This section determines, by calculation with MACE-MPA-0 in MACE 0.3.16, the share of In replaced by Al that gives GaIn4As2P3 (Cm) a density of 3.15 g/cm³ to within 0.08 g/cm³. At settings other than 0, 25, 50, 75 and 100 %, no runs could be done.

The first run, at 50 %, gives 4.11 g/cm³. Being too high, the result calls for a change of setting whose direction is not yet known. The run at 100 % gives 3.20 g/cm³. With this value the tolerance is met, and the search is complete.